Finding the pressure that gives SiSnPbC (R3m) the wanted volume per atom

I looked for the pressure that brings the volume per atom of SiSnPbC (R3m) to 19.256 Å³, within 0.050 Å³, using LDA in SIESTA. Only 0, 1.5, 3 and 4.5 GPa are available as settings for the runs, so intermediate values can't be checked directly.

I started at 0 GPa and got 19.998 Å³.

As the value is too high and pressure lowers the volume per atom, the search shifts to 3 GPa. That run gave 19.260 Å³. This one is inside the tolerance, which ends the search.